Which of 14 films that contain lithium has an ionisation energy of 4.600 eV, within 0.200 eV? We calculate the ionisation energy with PBE in the unnamed plane-wave code, one candidate at a time. From earlier calculations we already know the mean nearest-neighbour distance of every candidate. Here they are:

```
candidate          crystal structure                     film  mean nearest-neighbour distance (Å)
CaLiAs(10-10)                  P-62m                    6.2 Å                               2.7380
Li2Nb2SeO5(10-11)                  –   9 Å, Se at the surface                               1.9664
Li4CdP2(11-20)                  R-3m                   10.9 Å                               2.4488
LiMgP(10-10)                   P-62m                   22.7 Å                               2.5457
LiSiNO(100)                   Pca2_1                    5.2 Å                               1.6900
Li5Zn7Cu2P7(110)                   –  14 Å, Cu at the surface                               2.4380
LiLa2RuO6(010)                P2_1/c                    5.8 Å                               1.9943
LiNbO3(10-11)                    R-3                   17.3 Å                               1.9153
Li2CrO3(010)                      Cc                    4.2 Å                               1.7825
LiTaO3(11-20)                    R3c                   10.4 Å                               1.9008
Li2PdO2(010)                    Immm                    7.6 Å                               1.9414
Li2TaSbO6(11-20)                 R-3                    7.8 Å                               1.9249
LiCuS(11-20)                P6_3/mmc                    7.8 Å                               2.2980
Li2Se(111)              antifluorite                   17.4 Å                               2.5776
```

Earlier results for films that contain lithium show that those with a larger mean nearest-neighbour distance mostly have a lower ionisation energy. We use this to guide the choice.

First we calculate LiMgP(10-10) and obtain 3.810 eV. Too low. Next is LiCuS(11-20), whose mean nearest-neighbour distance is smaller, at 2.2980 Å. Its result is 5.417 eV. A linear estimate gives a mean nearest-neighbour distance of about 2.4239 Å for the target. The nearest remaining candidate is Li5Zn7Cu2P7(110) (2.4380 Å), which gives 4.680 eV. That meets the target of 4.600 eV within the tolerance, so this is the crystal we wanted.